At which strain along [0001] under uniaxial stress does the uniaxial stress of Al3Sb2As (P3m1) reach -2.4 GPa, within 0.3 GPa? Calculations with LAK in VASP answer this. The search is limited to the settings -3, -1.5, +1.5 and +3 %, since runs are possible there and nowhere else.

Starting at -1.5 %, the calculation gives -1.7 GPa.

So far the result is too high. It is known that more stretching needs more tensile stress. This points to -3 % as the next setting, which gives -3.4 GPa.

Among the available settings, none hits the target. The results for -3 % and -1.5 % bracket -2.4 GPa, and these two settings are neighbours. The better of them is -1.5 %, with -1.7 GPa. By linear interpolation, the target would be reached at roughly -2.1 %.